The task is to find, among 14 crystals that contain antimony, one with an estimated Vickers hardness within 0.07 GPa of 3.94 GPa. Each candidate requires a separate SevenNet-l3i5 calculation in SevenNet 0.13.0. The table lists the volume per atom of each candidate as obtained in earlier calculations.

| candidate | structure | volume per atom (Å³) |
|---|---|---|
| In2SbP | P3m1 | 31.6 |
| Al2SbAs | P-4m2 | 27.2 |
| AlGa2Sb2As | P3m1 | 27.8 |
| Ga4InSb5 | Cm | 30.9 |
| Al2In2Sb3P | Pmm2 | 30.4 |
| AlGa4SbAs2P2 | Cm | 23.5 |
| Al5GaSb3As3 | Pm | 27.1 |
| Ga4In4SbAs6P | Pm | 27.1 |
| GaAlSb2 | Pmc2_1 | 30.0 |
| Al5GaSbAs5 | Pm | 24.8 |
| In6SbAs3P2 | Pm | 29.6 |
| Al3SbAs2 | P3m1 | 25.7 |
| Al3SbAs2 | C222 | 26.1 |
| Ga4In2SbAs4P | Pm | 26.1 |

The choice is guided by earlier results for crystals that contain antimony, in which a larger volume per atom was mostly accompanied by a lower estimated Vickers hardness.

Run 1: Al5GaSbAs5, 4.39 GPa.

Since the value lies above the target, Al3SbAs2 (C222) is chosen for its larger volume per atom of 26.1 Å³. It yields 3.98 GPa.

With this result the crystal matches the target of 3.94 GPa within the tolerance, and the search stops.